The question here: at what biaxial strain in the (001) plane does the mean nearest-neighbour distance of KLaRu2O6 (P4/mmm) reach 2.1121 Å, within 0.0020 Å? We answer it with PBEsol calculations in VASP 6.6.1. In this set of calculations, runs are possible at -3, -1.5, 0, +1.5 and +3 % and nowhere in between.

We start at 0 % and get 2.0905 Å. We are too low at the moment. Recall that stretching a crystal usually moves its atoms apart. Following that, we try +1.5 % next, which gives 2.0996 Å.

The last two runs, joined by a straight line, point to roughly +3.6 %. We take +3 %, the nearest option, which gives 2.1114 Å. This is within the tolerance, and no further runs are needed.